The aim is a minimum direct gap of 7.28 eV for C (diamond), within 0.01 eV, and the setting to vary is the biaxial strain in the (001) plane. Each run is a G0W0@PBE calculation in VASP 6.6.1. Before these calculations, the structures had been relaxed with another method, namely PBEsol. My calculations are limited to the following settings: -2.25, -1.5, -0.75 and 0 %.

My first calculation is at -2.25 %. It gives 7.23 eV.

Since the first run sat at the edge of the range and fell short, I can only move in one direction. I take -1.5 % and obtain 7.28 eV. The result lies within the tolerance of the target, so I am done after two runs.